# Progress report: searching crystals that contain sodium for a given minimum direct gap

This search covers 14 crystals that contain sodium. The target is a minimum direct gap of 4.5 eV, with a tolerance of 0.2 eV, and I calculate the candidates singly with WC in FLEUR. The crystal structures used here had already been relaxed with r2SCAN before I ran these calculations.

Here is the mean atomic mass of every candidate, known in advance.

| candidate | mean atomic mass (u) |
|---|---|
| NaLaSn2O6 (P4/mmm) | 49.53 |
| NaCaF3 (cubic perovskite) | 24.01 |
| NaLaTi2O6 (P4/mmm) | 35.36 |
| BaNaTiNbO6 (F-43m) | 39.71 |
| Na2MoO4 (spinel) | 29.42 |
| NaLaHf2O6 (P4/mmm) | 61.49 |
| NaLaTi2O6 (Fm-3m) | 35.36 |
| NaNbO3 (R-3) | 32.78 |
| NaCuO2 (Cmc2_1) | 29.63 |
| NaF (rock salt) | 20.99 |
| NaTaN2 (R-3m) | 57.99 |
| NaCl (rock salt) | 29.22 |
| Na2HgI4 (I-4) | 107.74 |
| Na3Sb (P6_3/mmc) | 47.68 |

To choose the next candidate, I relied on earlier results for crystals that contain sodium: in these, a higher mean atomic mass mostly comes with a smaller minimum direct gap.

The first calculation, for Na2HgI4, gives 2.2 eV. The value is too low. So the next pick is NaTaN2, whose mean atomic mass is lower, at 57.99 u. It gives 1.9 eV. The rule of thumb failed for NaTaN2, whose result moved away from the target. The mean atomic mass alone does not settle it, so the search continues. Since the result is too low, I moved to NaCl, whose mean atomic mass is lower at 29.22 u. The result is 5.1 eV. Above target, so the next candidate is NaLaTi2O6 (P4/mmm), with a higher mean atomic mass of 35.36 u. It gives 2.2 eV. Drawing a straight line through the two latest results suggests a mean atomic mass of roughly 30.49 u. The closest remaining crystal is NaCuO2, at 29.63 u, which yields 1.4 eV. Against the rule of thumb, NaCuO2 took the result further from the target. The mean atomic mass is clearly not the only factor, and the search goes on. Since the result is too low, I moved to Na2MoO4, whose mean atomic mass is lower at 29.42 u. The result is 4.5 eV. This crystal meets the target of 4.5 eV, and I stopped the search here.